At which biaxial strain in the (0001) plane does the minimum direct gap of Li2TaNbO6 (R-3) reach 2.910 eV, within 0.009 eV? Calculations with PBEsol in VASP answer this. The choice of setting is restricted to -2.4, -1.2, 0, +1.2 and +2.4 %.

The first run, at +2.4 %, gives 2.862 eV.
The first run used an extreme setting and gave a value that is too low, which leaves settings on one side only. The next is +1.2 %, giving 2.915 eV.
The result is within the tolerance, so the search stops here, after two runs.